Target for LiSn2BiO6 (R3): a change in volume per atom of -1.67 %, within 0.20 %. I vary the pressure and calculate each setting with PBEsol in VASP. My calculations are restricted to 2, 4, 6 and 8 GPa, so the answer has to come from those runs.

At 6 GPa the first run gives -4.50 %.

Too low, and the direction is unknown after one run. Second run at 2 GPa: -1.64 %.

That is within the tolerance, so I stop here after two runs.

By interpolation between runs, I put the exact crossing of -1.67 % at about 2.04 GPa.